Goal: find which of 16 films that contain niobium comes to a surface energy of 2.76 J/m², within 0.09 J/m². I ran PBEsol in VASP, one candidate after another.

From earlier calculations I have the mean nearest-neighbour distance for every candidate:

```
candidate       crystal structure    film  mean nearest-neighbour distance (Å)
Nb2CN(001)                   Pmmn  18.8 Å                                 2.16
TiNbAlC(11-20)              P-3m1   7.7 Å                                 2.24
TaNb(100)                  P2_1/m  11.2 Å                                 2.72
NbFeO4(100)                  Cmmm   9.8 Å                                 1.92
NbCrO4(100)                 I-4m2   5.8 Å                                 1.89
NbP(110)                   I4_1md   7.0 Å                                 2.45
NbS2(001)                I4_1/amd   9.5 Å                                 2.39
NbMo2(010)                   Fmmm   9.0 Å                                 2.69
Hf4NbC3N2(010)               Imm2   9.0 Å                                 2.18
Nb3CN2(001)                  Immm  14.1 Å                                 2.14
NbAl2Ru3(010)                Cmmm  12.7 Å                                 2.60
NaNbO3(10-11)                 R-3   4.4 Å                                 1.93
NbInO4(001)                  P2/c   5.1 Å                                 1.91
TaNbP2(010)                    Pc   4.7 Å                                 2.48
TaNbC(11-20)                 P3m1   7.8 Å                                 2.11
YNbO4(010)                   C2/c  10.9 Å                                 1.93
```

For films that contain niobium, earlier results point to a pattern: a larger mean nearest-neighbour distance usually comes with a higher surface energy. That is what I went by here.

1. The search starts at NbInO4(001), whose surface energy is 1.16 J/m².
2. Below the target, so I went to a larger mean nearest-neighbour distance. NbP(110) (2.45 Å) gives 2.51 J/m².
3. Linear estimate: mean nearest-neighbour distance of about 2.55 Å. Nearest candidate left: NbAl2Ru3(010) (2.60 Å), result 2.41 J/m².
4. NbAl2Ru3(010) broke the rule of thumb, moving away from the target, so mean nearest-neighbour distance is only a rough guide. The search continued. Since the result is below the target, I picked TaNb(100), with a larger mean nearest-neighbour distance of 2.72 Å. Its result is 2.77 J/m².

This is the crystal I was looking for, so the search ends here.